The aim is to find, among 9 crystals of two elements, one with a minimum direct gap of 6.2 eV, within 0.2 eV. Candidates are calculated one by one with SCAN in GPAW. Geometries were taken from a prior relaxation with PBEsol.

Known values of mean atomic mass for the candidates:

| candidate | mean atomic mass (u) |
|---|---|
| SiO2 (rutile) | 20.03 |
| ZnS (P6_3mc) | 48.72 |
| RuO2 (fluorite) | 44.36 |
| CO2 (Ima2) | 14.67 |
| CdS (wurtzite) | 72.23 |
| HfO2 (P4_2/nmc) | 70.16 |
| InS (Pnnm) | 73.44 |
| RuGe (zinc blende) | 86.85 |
| Si3Sn (Fmm2) | 50.74 |

Earlier results for crystals of two elements show that those with a higher mean atomic mass mostly have a smaller minimum direct gap. This guides the choice. Starting with InS gives a minimum direct gap of 1.9 eV. This is too low, so the next candidate has a lower mean atomic mass: RuO2, with 44.36 u. It gives 1.6 eV. Contrary to the rule of thumb, RuO2 is further from the target than the previous candidate. The mean atomic mass is not the only factor. Since the value is below the target, a candidate with a lower mean atomic mass follows: CO2, at 14.67 u. Result: 7.9 eV. Linear estimate: mean atomic mass about 22.68 u. Nearest remaining candidate: SiO2, at 20.03 u. Result: 6.3 eV. This is the crystal that was looked for, after four runs.